The task is to find which of 12 crystals of space group P3m1 has a longitudinal speed of sound of 5.176 km/s, to within 0.040 km/s. The longitudinal speed of sound is calculated for one candidate at a time with EAM in LAMMPS 22 Jul 2025.

For each candidate, the volume per atom from previous calculations is tabulated below.

| candidate | volume per atom (Å³) |
|---|---|
| Fe2Co5Pt3 | 12.5 |
| CoNi4Cu2Pt | 11.6 |
| Fe2Co5Pd3 | 12.5 |
| FeCo4Ni | 11.2 |
| Co10NiCu | 11.2 |
| AlCuAg | 15.4 |
| Co3Ni4Cu | 11.1 |
| Co2Ni3Pd | 11.8 |
| Fe2Co5Ni3 | 11.1 |
| Co11Pd3 | 12.1 |
| CoCu3Pt2 | 12.4 |
| AlCoNi | 11.7 |

Among crystals of space group P3m1, a larger volume per atom has generally gone with a lower longitudinal speed of sound in earlier results, and the search is steered accordingly. Starting with Co2Ni3Pd, the longitudinal speed of sound comes out at 5.217 km/s. The value exceeds the target. We therefore moved to Co11Pd3, whose volume per atom is larger at 12.1 Å³, and obtained 5.185 km/s. That identifies the crystal sought. The search is complete after two runs.